The question here is which of 13 point defects in crystals that contain boron has a maximum gap near the Fermi level of 5.18 eV, within 0.09 eV. The maximum gap near the Fermi level is calculated one candidate at a time with r2SCAN in VASP. For each candidate, the distance to the site's neighbours is already known from previous calculations. The values are:

| candidate | crystal structure | defect | mean distance to neighbours (Å) |
|---|---|---|---|
| CrBO3 | R-3c | H-doped, cell of 40 atoms | 1.2544 |
| B6As | R-3m | C-doped, cell of 28 atoms | 1.7861 |
| Al2BP3 | P3m1 | 16.7% Se | 2.4728 |
| AlBAs2 | Cm | Hg-doped, cell of 32 atoms | 2.5869 |
| Al2B3N5 | R3m | Pb-doped, cell of 40 atoms | 2.1282 |
| BN | wurtzite | C-doped, cell of 36 atoms | 1.5798 |
| Al4GaB3P8 | Cm | 12.5% Si | 2.2401 |
| Al4BAs5 | R3m | Mg-doped, cell of 30 atoms | 2.5342 |
| B2PN | R3m | Ge-doped, cell of 52 atoms | 1.8456 |
| SiB3 | Imma | C-doped, cell of 32 atoms | 1.7759 |
| TlBS3 | P2_1/c | 12.5% Si | 3.1420 |
| GaPbBO4 | Pnma | Si-doped, cell of 28 atoms | 1.8164 |
| Li3BN2 | P4_2/mnm | Zn-doped, cell of 24 atoms | 1.7538 |

In earlier results for point defects in crystals that contain boron, crystals with a larger distance to the site's neighbours were mostly found to have a smaller maximum gap near the Fermi level. This is taken into account when selecting the next candidate.

We start with TlBS3 with 12.5% Si, which gives 0.98 eV. The result lies below the target. We therefore move to a smaller distance to the site's neighbours and calculate C-doped BN (1.5798 Å), which yields 5.21 eV. The search ends with C-doped BN, whose result of 5.21 eV meets the target after two runs.